## An estimated Vickers hardness to order: choosing from crystals that contain boron

I had 15 crystals that contain boron and wanted one with an estimated Vickers hardness of 11 GPa, give or take 1 GPa. Using PET-OMat-S in UPET, I calculated the estimated Vickers hardness for one candidate after another. The table below lists the bulk modulus for every candidate, taken from earlier calculations.

| candidate | bulk modulus (GPa) |
|---|---|
| B6Sb5As (P3m1) | 101 |
| GaB3SbAs3 (R3m) | 95 |
| BSb (wurtzite) | 99 |
| Ga2InBSb4 (Pmm2) | 50 |
| Al2InB3SbAs5 (Cm) | 75 |
| GaBP2 (I2_12_12_1) | 108 |
| B3AsP2 (Pmm2) | 141 |
| Al2GaB2N5 (R3m) | 223 |
| B5P4N (Cm) | 172 |
| In2BSb2As (P3m1) | 48 |
| GaB2SbAs2 (I-4m2) | 88 |
| In3BP4 (P-43m) | 74 |
| BP (wurtzite) | 157 |
| Al3GaB2As6 (Cm) | 79 |
| BAs (zinc blende) | 128 |

Among crystals that contain boron, earlier results suggest that a higher bulk modulus mostly goes with a higher estimated Vickers hardness. That gave me a way to choose. The search opens with Al2InB3SbAs5, whose estimated Vickers hardness turns out to be 7 GPa. The result is below the target, so I picked B6Sb5As, whose bulk modulus is higher at 101 GPa. It gives 13 GPa. By a straight line through the last two points, the target should lie at a bulk modulus near 92 GPa. I chose GaB3SbAs3 (95 GPa) and got 10 GPa. This is the crystal I was looking for, and the search ends after three runs.